# Finding the pressure that gives LaIrGe3 (I4mm) its target density

This memo tracks a search: for LaIrGe3 (I4mm), what pressure brings the density to 9.292 g/cm³ within 0.020 g/cm³? Each run uses r2SCAN in the unnamed code. The choice is restricted to the settings we can actually run, which are 0, 2, 4 and 6 GPa.

At 0 GPa, the first result is 9.122 g/cm³. So far the result is too low. We know that pressure raises the density, so that points to 4 GPa as the next setting. It gives 9.428 g/cm³. The straight line through the two most recent runs hits the target around 2.2 GPa. At 2 GPa, the nearest available setting, we get 9.279 g/cm³. The search ends here, since this is within the tolerance. Total: three runs.